The density of InAgCl2F2 (P4mm) as a function of pressure

For InAgCl2F2 (P4mm), we seek the pressure that brings the density to 5.387 g/cm³, allowing a deviation of 0.020 g/cm³. The values come from unnamed-code calculations with PBE+D3(BJ). Calculations are available at 0, 1, 2 and 3 GPa and at no other settings.

A first calculation is made at 0 GPa and returns 5.051 g/cm³.

So far the result is too low. It is known that pressure raises the density, and this points the search toward 1 GPa. The value there is 5.236 g/cm³.

A straight line through the last two runs reaches the target at about 1.8 GPa. The nearest available setting is 2 GPa, which gives 5.390 g/cm³.

With this result inside the tolerance, the search stops here, having taken three runs.

All runs described above are collected in the following table, in the order in which they were carried out.

```
pressure (GPa)  density (g/cm³)
0                         5.051
1                         5.236
2                         5.390
```